To answer at which biaxial strain in the (0001) plane the volume per atom of Co4SiGe3 (R3) reaches 12.381 Å³ within 0.030 Å³, runs with PBE in Quantum ESPRESSO 7.5 are carried out. Only the settings 0, +1, +2 and +3 % were available for the runs.

First, 0 % is tried, giving 12.040 Å³. It is known that stretching a crystal usually gives it more volume. With the present value too low, the next run therefore uses +1 %, which yields 12.206 Å³. A straight line through the last two runs reaches the target at about +2.1 %. The nearest available setting is +2 %, and it gives 12.374 Å³. With this value inside the tolerance, the search is complete after three runs.